Using PET-OMAD-S in UPET, we calculate the elastic constant C11 of 10 crystals of two elements one by one until one reaches 468.2 GPa, within 20.0 GPa. The table below lists the volume per atom of each candidate, taken from earlier calculations.

| candidate | structure | volume per atom (Å³) |
|---|---|---|
| WO2 | Pa-3 | 10.098 |
| ZrS2 | Fd-3m | 22.566 |
| Mg2Sb | I4/mmm | 23.130 |
| GeSn2 | fluorite | 26.816 |
| CuRu3 | P-6m2 | 13.034 |
| Al2Os | I4/mmm | 13.784 |
| Sb2Se | I4_1/amd | 27.860 |
| Si13C | R3 | 18.199 |
| Cu5Pt3 | R-3m | 12.942 |
| Si3C5 | P-43m | 9.125 |

To choose among the candidates, we use what earlier results for crystals of two elements show: a larger volume per atom mostly comes with a lower elastic constant C11.

The search starts with Mg2Sb, which gives 77.5 GPa.

That is too low, so the next candidate has a smaller volume per atom: Si3C5, with 9.125 Å³. It gives 461.7 GPa.

The result for Si3C5, 461.7 GPa, meets the target. In total the search needed two runs.